The question here is which biaxial strain in the (001) plane brings the band gap of BiBrO (P4/nmm) to 2.85 eV within 0.01 eV. It is answered with HSE06@PBE calculations in GPAW 26.7.0. The crystal structures had been relaxed with PBE+D3(BJ) before these calculations. At settings other than 0, +0.8, +1.6 and +2.4 %, no runs could be done.

We start at 0 %, which gives 3.07 eV. With the first run at the limit of the range and its value too high, only the settings on the far side were left to try. +1.6 % came next and gave 2.92 eV.

A linear estimate based on the last two runs points to about +2.35 %. We therefore run at +2.4 %, the closest available setting, and obtain 2.85 eV. This is within the tolerance, so the search ended after three runs.